This search covers 10 crystals of space group Cmmm. The target is a band gap of 3.9 eV, within 0.2 eV. We run G0W0@PBE in VASP for one candidate at a time. The crystal structures were relaxed beforehand with another method, PBEsol.

Each candidate has a known mean atomic mass. You find it in the following table.

| candidate | mean atomic mass (u) |
|---|---|
| Ca4ZnCdN4 | 39.4 |
| YTaO4 | 55.6 |
| Si3SnO8 | 27.6 |
| MgZnO2 | 30.4 |
| CaCdF4 | 38.1 |
| HfSnO4 | 60.2 |
| MgCdF4 | 35.5 |
| BeCdF4 | 32.9 |
| RbKAl2F8 | 27.5 |
| Ta2O5 | 63.1 |

Among crystals of space group Cmmm, the band gap is mostly smaller where the mean atomic mass is higher. This is known from earlier results. We choose candidates with it in mind.

Candidate 1 is Ta2O5. We get a band gap of 3.4 eV. This is too low. So we pick a crystal with a lower mean atomic mass: HfSnO4, with 60.2 u. It gives 3.9 eV. This value is close enough to 3.9 eV. We have found our crystal.